# Target band gap of B3AsP2 (Pmm2) and the corresponding pressure

At what pressure does B3AsP2 (Pmm2) have a band gap of 1.47 eV, within 0.01 eV? This is determined by calculation, using GLLB-SC in GPAW 26.7.0. Before these calculations, all structures had been relaxed using PBEsol. For this study, calculations are possible at 0, 4, 8 and 16 GPa and at no other setting.

The initial run was made at 0 GPa and gave 1.64 eV.

Because the first setting was at the edge of the range and its value was too high, the remaining settings all lie in one direction. 4 GPa follows and returns 1.59 eV.

Drawing a straight line through the two most recent results puts the target near 13.6 GPa. At 16 GPa, the closest available setting, the result is 1.47 eV.

This is within tolerance of the target, so the search ends after three runs.